This entry records the search for the share of Pt replaced by Ni at which the Young's modulus of Pt (fcc) reaches 249 GPa, within 2 GPa. Each run is a MACE-MPA-0 calculation performed in MACE. Calculations are available only at the following settings: 0, 25, 50, 75 and 100 %.

The initial setting is 75 %, and the corresponding result is 243 GPa. Being too low, this value calls for a second run, since the direction cannot be inferred from one point. At 100 % the result is 248 GPa. The result is within the tolerance, so no further run is needed. In total, two runs were made.